In this exercise we look for the biaxial strain in the (001) plane at which Te (Pm-3m) has a strain normal to the plane of 0.5 %, within 0.1 %. The calculations are done with PET-MAD-S 1.6 in UPET. We are restricted to the settings -2, -1, +1 and +2 %, and no other runs can be performed.

A first calculation at +2 % yields −1.1 %. So far the value is too low. Since a crystal that is stretched in a plane usually gets thinner across it, the next setting should lie on the side that corrects this, and we therefore try +1 %, which gives −0.6 %. If the last two results are joined by a straight line, the target falls at about −1.2 %. We calculate at −1 %, the available setting nearest to it, and get 0.6 %. The result lies within the tolerance, and the search for 0.5 % is complete after three runs.